We want to know the biaxial strain in the (001) plane at which Ge2Sb2Te4Se (Cm) has a mean nearest-neighbour distance of 2.7554 Å, to within 0.0004 Å. The runs below were done with r2SCAN in GPAW. Calculations are available only at the following settings: -1.5, -0.75, 0 and +0.75 %.

A first calculation at -1.5 % yields 2.7616 Å. With the first run at the edge of the range and its value too high, there is just one direction left. We continue with 0 % and obtain 2.7555 Å. That is close enough to the target of 2.7554 Å, and the search ends after two runs.